Selection of crystals that contain gallium by maximum zone-centre phonon frequency without LO shift

The target is a maximum zone-centre phonon frequency without LO shift of 286.56 cm⁻¹, with a tolerance of 30.00 cm⁻¹. The candidates are 12 crystals that contain gallium. The maximum zone-centre phonon frequency without LO shift comes from CHGNet 0.3.0 calculations in the chgnet package, one crystal at a time. Earlier calculations give the volume per atom of each candidate. They are listed below.

```
candidate	structure	volume per atom (Å³)
ZnAlGaO4	R3m	10.69
MnGa	P4/mmm	13.57
Ga4Sb3P	P-43m	27.03
Ga2MoO6	P4_2/mnm	10.78
Ga2AsP	P-4m2	22.09
GaCuW2O8	P2	11.29
GaInSb2	P-4m2	33.23
AgGaS2	I-42d	22.05
Ga3Pt2	P-3m1	17.18
Ca2VGaO6	P2_1/c	11.23
Sr2VGaO6	Fm-3m	11.84
ScGaN2	R3m	13.21
```

Among crystals that contain gallium, those with a larger volume per atom mostly have a lower maximum zone-centre phonon frequency without LO shift. The search uses this as a guide.

First candidate: Ga2AsP, with a maximum zone-centre phonon frequency without LO shift of 225.75 cm⁻¹. The value falls short. Moving to a smaller volume per atom, the next candidate is AgGaS2 (22.05 Å³). It gives 271.68 cm⁻¹. That is close enough to 286.56 cm⁻¹. This crystal is the one looked for.